At which biaxial strain in the (0001) plane does the density of states near the Fermi level of HfNb3O8 (R-3m) reach 0.894 states/eV per atom, within 0.010 states/eV per atom? We answer this with LDA calculations in SIESTA 5.4.2. A relaxation with r2SCAN provides the crystal structures for these calculations. We pick the answer from -2, -1, 0, +1 and +2 %, because those are the only settings we can run.

Starting at -1 %, we obtain 0.862 states/eV per atom. The value is too low. With only one run we cannot tell the direction, so a second run at 0 % follows and gives 0.800 states/eV per atom.

That step takes us away from the target, so we go the other way, to -2 %, and obtain 0.895 states/eV per atom. That is close enough to the target of 0.894 states/eV per atom, and the search ends.